Search among films that contain hydrogen for a crystal with a set ionisation energy

The question addressed is which of 13 films that contain hydrogen has an ionisation energy of 5.236 eV, within 0.080 eV. The ionisation energy is calculated one candidate at a time with PBE in GPAW.

The band gap of each candidate, as known from earlier calculations, is listed in the following table.

| candidate | crystal structure | film | band gap (eV) |
|---|---|---|---|
| CsKH2(001) | – | 11 Å, Cs at the surface | 1.21 |
| K2SiHF5(110) | – | 12 Å, H at the surface | 4.74 |
| LiCuHBr(11-20) | R3m | 3.8 Å | 2.93 |
| KBH4(110) | F-43m | 9.5 Å | 5.29 |
| Rb3B3H8Cl4(001) | – | 10 Å, Cl at the surface | 1.31 |
| Si3H(111) | – | 10 Å, H-capped, H at the surface | 1.15 |
| CaMgH4(100) | P2_1/m | 17.3 Å | 2.52 |
| Rb2KScH6(110) | Fm-3m | 9.7 Å | 2.66 |
| NaLiSiH6(110) | F-43m | 7.5 Å | 1.68 |
| Li2PdH4(101) | I4/mmm | 14.7 Å | 1.65 |
| Si4H(111) | – | 13 Å, H-capped, H at the surface | 0.98 |
| KNaH2(001) | – | 11 Å, Na at the surface | 2.88 |
| Sr3H2F4(111) | – | 10 Å, H at the surface | 4.36 |

Among films that contain hydrogen, a larger band gap has mostly been found together with a higher ionisation energy in earlier results. The choice of the next candidate is guided by this.

A first calculation was made for CsKH2(001), giving 1.943 eV. To bring the result up, a candidate with a larger band gap is needed. The next calculation is for K2SiHF5(110), with a band gap of 4.74 eV, and gives 5.853 eV. A straight line through the last two results puts the target at a band gap of about 4.18 eV. Of the remaining candidates, Sr3H2F4(111) comes nearest (4.36 eV), and it gave 5.571 eV. That is too high, so the next candidate should have a smaller band gap: LiCuHBr(11-20), with a band gap of 2.93 eV. It gives 5.269 eV. Since this crystal meets the target, it is taken as the result of the search, which required four runs.